Finding a set minimum direct gap among crystals that contain tungsten

This search covers 11 crystals that contain tungsten. The target minimum direct gap is 2.30 eV, within 0.03 eV. Candidates are calculated one after the other with rev-vdW-DF2 in VASP. The candidates and their formation energy, as known from earlier calculations, are as follows.

```
candidate   structure  formation energy (eV/atom)
W4Te3Se5           Cm                      −0.349
WMo3S8          P-6m2                      −1.022
WMo3O8           Pmm2                      −2.079
W2SeS3         P2_1/m                      −0.861
WMoO6              Pm                      −2.148
W3MoTe2Se6      P-6m2                      −0.437
W4TeS7            R3m                      −0.839
WMoTe4           Pmma                      −0.156
WMo2Se6            Cm                      −0.638
WBr2O2           Pmma                      −1.626
W4Te7Se            Cm                      −0.105
```

Earlier results for crystals that contain tungsten show a trend. Those with a higher formation energy mostly have a smaller minimum direct gap. This guides the choice of candidates. First candidate: WMo3S8. Its minimum direct gap comes out at 1.54 eV. Too low. So the next candidate has a lower formation energy. This is WMoO6, at −2.148 eV/atom. Result: 2.30 eV. This crystal meets the target. The search is complete.